At which share of Al replaced by Ge does the distance to the site's neighbours of Al6Ni3PtRu2 (P4/mmm) reach 2.7752 Å, within 0.0050 Å? I answer this question with calculations using r2SCAN-L in VASP. The available data are limited to the settings 0, 4.17, 8.33 and 16.67 %.

The first run, at 4.17 %, gives 2.7546 Å. The result falls short of the target. To learn which way to proceed, I ran a second calculation at 16.67 %, with the result 2.8447 Å. From the last two runs, a linear estimate puts the target at roughly 7.0 %. At 8.33 %, the nearest available setting, the result is 2.7745 Å. The result falls within the tolerance, and three runs were enough to reach it.